# Finding a target volume per atom among crystals of space group P3m1

We search 11 crystals of space group P3m1 for a volume per atom of 11.03 Å³, within 0.60 Å³. Each candidate is calculated in turn with r2SCAN in GPAW. The known mean atomic mass of the candidates is as follows.

| candidate | mean atomic mass (u) |
|---|---|
| Si2Ge | 42.9 |
| Al2Ni2Cu | 47.0 |
| ZnPbS2 | 84.2 |
| AlIn2Sb3 | 103.7 |
| Ti3Ta2Cu5 | 82.3 |
| ZrNb3Al2C2 | 56.0 |
| LiGaTe2 | 83.0 |
| CdGeAsN | 68.5 |
| LuYO3 | 62.4 |
| ZnSe | 72.2 |
| TaSi3C4 | 39.2 |

Among crystals of space group P3m1, earlier results link a higher mean atomic mass to a larger volume per atom in most cases. This guides the search. For Si2Ge, the first candidate, the volume per atom is 21.03 Å³. Since the result is too high, TaSi3C4 comes next. Its mean atomic mass of 39.2 u is lower. The calculation gives 11.33 Å³. The crystal matches the target within the tolerance. The search ends.